### Finding the biaxial strain in the (10-10) plane that gives MnCO3 (R-3c) the wanted band gap

Which biaxial strain in the (10-10) plane gives MnCO3 (R-3c) a band gap of 3.442 eV, within 0.009 eV? Calculations with r2SCAN in VASP settle this. Only -1, 0, +1 and +2 % are available as settings for the runs.

We begin with 0 %, which gives 3.405 eV.

The value is too low. With only one run we cannot tell the direction, so a second run at +2 % follows and gives 3.483 eV.

A straight line through the last two points meets the target at roughly +0.9 %. At +1 %, the nearest setting, we get 3.444 eV.

This lies within the tolerance, so the search stops here after three runs.